Finding a crystal with a target elastic constant C11 among crystals of three elements

This search runs through 14 crystals of three elements, one PET-OMat-S calculation in UPET at a time, until an elastic constant C11 of 187 GPa, within 9 GPa, turns up. Each candidate's volume per atom comes from earlier calculations and appears in the table below.

```
candidate	volume per atom (Å³)
Pt4GeS5 (R-3m)	16.555
Al6CuPt (P4/mmm)	15.060
Y2TiGe2 (P4/mbm)	21.862
MgZn4Te5 (R3m)	30.529
Al4PN3 (P3m1)	12.628
GaBP2 (P-4m2)	15.918
InAg6Sn (Fm-3m)	19.208
CaAs2O6 (P-31m)	11.992
Zn4CdO5 (I-4m2)	13.218
TiAl2Co3 (P-3m1)	12.078
Ga2InAs3 (P6_3mc)	25.767
Zn2SnS3 (P-3m1)	19.195
K3In3Bi2 (P-6m2)	39.470
ScAuSn (half-Heusler)	22.998
```

Earlier data on crystals of three elements suggest that the volume per atom and the elastic constant C11 move apart: a larger volume per atom mostly comes with a lower elastic constant C11. The choice of candidates follows this. TiAl2Co3 goes first, with an elastic constant C11 of 304 GPa. That is too high, so we pick a crystal with a larger volume per atom: ScAuSn, with 22.998 Å³. It gives 121 GPa. Drawing a straight line through the latest two points, we expect the target at a volume per atom of about 19.060 Å³. Zn2SnS3, with 19.195 Å³, is the nearest choice and returns 102 GPa. The value for Zn2SnS3 moves the wrong way. Other factors besides the volume per atom are at work, so we keep searching. To raise the value, we try Al4PN3, with a volume per atom of 12.628 Å³, which is smaller. It returns 239 GPa. A linear estimate from the last two results points to a volume per atom near 15.121 Å³. The closest candidate left is Al6CuPt, at 15.060 Å³, which yields 142 GPa. A straight line through the last two results puts the target at a volume per atom of about 13.932 Å³. Of the remaining candidates, Zn4CdO5 comes nearest with 13.218 Å³, and it gives 184 GPa. That matches the target of 187 GPa, and the search ends after six runs.